The minimum direct gap of 13 films with (100) faces is computed candidate by candidate at the PBE level in VASP until a value of 2.328 eV within 0.200 eV is obtained. The following table lists the candidates together with their mean nearest-neighbour distance, taken from earlier calculations.

```
candidate	crystal structure	film	mean nearest-neighbour distance (Å)
Zn3SO2(100)	Imm2	7.0 Å	1.99
MgHg2Te2Se(100)	I-4m2	4.6 Å	2.71
Al2GaP3(100)	I-4m2	3.9 Å	2.30
InTe(100)	I4/mcm	4.3 Å	3.03
Ga2SbP(100)	Pmn2_1	6.2 Å	2.44
In3SbAsP(100)	Imm2	11.1 Å	2.66
MgZnTe2(100)	Pmn2_1	8.9 Å	2.67
MgF2(100)	rutile	9.4 Å	1.97
GaIn2N3(100)	Cmc2_1	15.6 Å	2.03
Zn2CdS3(100)	Cmc2_1	17.8 Å	2.36
MgZnF4(100)	Cmmm	10.1 Å	2.00
Mg3Br4F2(100)	I4/mmm	7.8 Å	2.28
Al3AsP2(100)	Imm2	11.8 Å	2.38
```

Among films with (100) faces, a smaller minimum direct gap has mostly been found together with a larger mean nearest-neighbour distance in earlier work. The selection is guided accordingly. For In3SbAsP(100), chosen as the starting candidate, the minimum direct gap is found to be 0.425 eV. The value falls short of the target, so a candidate with a smaller mean nearest-neighbour distance is chosen. For Al2GaP3(100) (2.30 Å), 2.240 eV is obtained. This result is within the tolerance, so this crystal was identified as the one sought.